### Target density of SrS (rock salt): determination of the share of Sr replaced by Ca

At which share of Sr replaced by Ca does the density of SrS (rock salt) reach 3.3 g/cm³, within 0.1 g/cm³? Calculations with PBEsol in Quantum ESPRESSO 7.5 answer this. Settings other than 0, 25, 50, 75 and 100 % are not available.

At 25 %, the first result is 3.5 g/cm³. Since the result is too high and the direction is not yet known, a second run at 50 % follows, giving 3.2 g/cm³. This meets the target within the tolerance, and no further runs are needed. Interpolation between the runs puts exactly 3.3 g/cm³ at about 41.7 %.